How the transverse strain of Ti4Si3Ge (Fmmm) depends on strain along [001] under uniaxial stress

I ran r2SCAN in VASP 6.6.1 to find the strain along [001] under uniaxial stress at which Ti4Si3Ge (Fmmm) reaches a transverse strain of 0.3 %. The tolerance was 0.1 %. Any run would have to use one of -2.4, -1.2, +1.2 and +2.4 %.

I started at +2.4 %. That gives -0.6 %.

The current value is too low. The relevant fact here is that a crystal that is stretched in one direction usually shrinks across it. Following it, the next setting is -1.2 %. That run gives 0.3 %. That result meets the target within the tolerance. No further runs are needed.